## Effective electron mass of LaCuS2 (P2_1/c) as a function of pressure

We search for the pressure that brings the effective electron mass of LaCuS2 (P2_1/c) to 0.461 mₑ. The tolerance is 0.004 mₑ. All runs use PBEsol in VASP. We can run at 0, 4, 8 and 16 GPa. No other settings are possible.

A run at 0 GPa comes first. It gives 0.471 mₑ. The first run at an extreme setting gave a value that was too high. This leaves settings on one side only. We therefore try 4 GPa. The result is 0.460 mₑ. This falls within the tolerance of the target value, 0.461 mₑ. The search ends after two runs.